Calculations with PET-OMat-S in UPET 0.3.1 are carried out on 12 crystals of space group P3m1, one at a time, to find one with a mean nearest-neighbour distance of 2.498 Å, within 0.020 Å.

The mean atomic mass is already known for each candidate and is listed in the following table.

```
candidate	mean atomic mass (u)
Ga3InAs2N2	63
Co2NiPt	93
MnZnS2	46
Co2Ir	103
Zn3HgTe3S	101
GaBSbN	54
In2SbP	96
VPbSbN	98
Cd3SnO4	65
SiGe6Sn5	88
GaIn3As4	89
GaBSbP3	49
```

In earlier results for crystals of space group P3m1, those with a higher mean atomic mass have mostly shown a larger mean nearest-neighbour distance. The search makes use of this relation when selecting candidates.

The first calculation is carried out for Zn3HgTe3S and yields a mean nearest-neighbour distance of 2.593 Å.

The target has been exceeded, which calls for a lower mean atomic mass. The next candidate is Co2NiPt, with 93 u, and the result is 2.491 Å.

With this result the search is complete after two runs. The crystal matches 2.498 Å within the tolerance.